The question is which biaxial strain in the (001) plane brings the maximum atomic spin moment of Ba2TaRuO6 (P4/mmm) to 0.728 μB, within 0.006 μB. Calculations with PBE in Quantum ESPRESSO 7.5 answer it. Runs are possible only at 0, +1, +2 and +3 %.

The search starts at 0 %. The result is 0.653 μB.

The first setting lay at the edge of the range. The resulting value was too low. The search could only continue in one direction. It continued with +2 %. The value there is 0.757 μB.

A straight line through the last two runs reaches the target near +1.4 %. The nearest available setting is +1 %. It gives 0.728 μB.

The search is done. The setting +1 % gives 0.728 μB, which meets the target.

Run log, in order of execution:

| strain (%) | max. spin moment of an atom (μB) |
|---|---|
| 0 | 0.653 |
| 2 | 0.757 |
| 1 | 0.728 |